### Matching a required net spin moment per atom among films with (110) faces that contain nickel

Task: find which of 10 films with (110) faces that contain nickel has a net spin moment per atom of 1.7 μB, within 0.1 μB. Net spin moment per atom is calculated one candidate at a time with PBEsol in FLEUR MaX-R8.1.

Earlier calculations give the density of states near the Fermi level for each candidate:

| candidate | crystal structure | film | DOS within 0.2 eV of the Fermi level (states/eV per atom) |
|---|---|---|---|
| Fe3Ni5Ru2(110) | – | 9 Å, Ru at the surface | 1.40 |
| Ni(110) | fcc | 12.2 Å | 1.72 |
| CoNiPt2(110) | Pmmm | 6.4 Å | 1.30 |
| Mn2FeNi(110) | P4mm | 3.5 Å | 0.94 |
| CoNiPd2(110) | Pmmm | 8.5 Å | 1.41 |
| Ni3Pd(110) | – | 8 Å, Pd at the surface | 1.71 |
| NiAuPd2(110) | – | 8 Å, Au at the surface | 1.38 |
| MnFeNi2(110) | Pmmm | 8.1 Å | 1.24 |
| NiCu(110) | P4/mmm | 3.5 Å | 1.76 |
| Fe2CoNi(110) | Pmmm | 8.1 Å | 1.10 |

For films with (110) faces that contain nickel, earlier results link a higher density of states near the Fermi level to a smaller net spin moment per atom in most cases. This trend guides which candidate comes next.

The search starts with Fe2CoNi(110): net spin moment per atom is 1.9 μB. The value is too high. MnFeNi2(110), whose density of states near the Fermi level is higher at 1.24 states/eV per atom, gives 1.7 μB. With this result inside the tolerance, this crystal is the answer. The search ends.